# Searching crystals that contain sulfur for a target longitudinal speed of sound

The task is to find, among 10 crystals that contain sulfur, a crystal whose longitudinal speed of sound is 3.952 km/s within 0.100 km/s. Calculations with SevenNet-0 in SevenNet treat one candidate after another.

Previous calculations supply the following values of volume per atom:

```
candidate   structure  volume per atom (Å³)
MnZn4S5        P6_3mc                 20.60
LiNbS2          P-6m2                 16.04
MgCdSeS          P3m1                 26.45
Al2Se2S            Cm                 24.66
Pb2SeS           R-3m                 28.57
MgZn2CdS4          Cm                 22.38
MgHg2Te2S        Imm2                 32.28
Hf2Sn2SeS7         Cm                 24.15
K2Al2SO3         R-3m                 20.09
SrSnSO2        P4/mmm                 17.35
```

Previous work on crystals that contain sulfur shows that their volumes per atom and longitudinal speeds of sound mostly move in opposite directions, which guides the selection.

1. For LiNbS2, calculated first, the result is 4.535 km/s.
2. This is too high, so a crystal with a larger volume per atom is next: SrSnSO2, with 17.35 Å³. It gives 5.931 km/s.
3. The calculation for SrSnSO2 moved away from the target. The volume per atom is therefore not the only guide, but the search goes on. To lower the result, we choose Al2Se2S, whose volume per atom of 24.66 Å³ is larger. The calculation gives 3.942 km/s.

Its value matches the target of 3.952 km/s within the tolerance, so this is the crystal the search looked for.